**GaInCu2O4 (P-3m1): the share of Ga replaced by Sc needed for a wanted lattice parameter a**

I search for the share of Ga replaced by Sc that brings the lattice parameter a of GaInCu2O4 (P-3m1) to 3.31 Å ± 0.01 Å, calculating with PBE in CP2K 2026.2. Runs are available at 0, 33.3, 66.7 and 100 % and at no other settings.

My first run is at 0 %. It gives 3.20 Å.

My first run used the setting at one end of the range, and its result came out too low. That leaves only settings on one side, so I ran 66.7 % next, which gives 3.28 Å.

Fitting a straight line to the last two runs, I expect the target near 92 %. The run at 100 %, the nearest option, gives 3.31 Å.

This meets the target within the tolerance, which ends the search after three runs.